Calculations with PBE in GPAW are used to find the share of Te replaced by S at which CrSiTe3 (single layer) has a lattice parameter a of 6.81 Å, to within 0.04 Å. At settings other than 0, 16.7, 66.7, 83.3 and 100 %, no runs could be done.

The search begins at 16.7 %, and the result there is 6.66 Å. Too low so far, and with only one run the direction is not known. A second run at 0 % gives 6.82 Å. The difference from the target is within the tolerance, and the search was complete after two runs.